## A target maximum zone-centre phonon frequency without LO shift among crystals that contain lithium

Among 8 crystals that contain lithium, we look for one with a maximum zone-centre phonon frequency without LO shift of 346 cm⁻¹, to within 20 cm⁻¹. Each candidate is calculated in turn, with PET-OMAD-S in UPET. We start from known values. Earlier calculations give the following mean nearest-neighbour distances:

| candidate | mean nearest-neighbour distance (Å) |
|---|---|
| LiIn2 (CdI2 type) | 2.96 |
| Li2W3O9 (P-3m1) | 1.95 |
| Li2AuSn (F-43m) | 2.79 |
| LiOsO3 (R3c) | 1.93 |
| LiBeSb (P6_3mc) | 2.54 |
| NaLiSe (P4/nmm) | 2.69 |
| LiAsSe2 (R3m) | 2.71 |
| LiTi2N3 (Cmcm) | 1.93 |

Among crystals that contain lithium, a larger mean nearest-neighbour distance mostly goes with a lower maximum zone-centre phonon frequency without LO shift, according to earlier results. That helps us pick the next candidate.

First up is LiIn2, with a maximum zone-centre phonon frequency without LO shift of 311 cm⁻¹. That is too low, so next we take a crystal with a smaller mean nearest-neighbour distance: Li2AuSn, whose mean nearest-neighbour distance is 2.79 Å. It gives 344 cm⁻¹. This crystal meets the target, and we stop after two runs.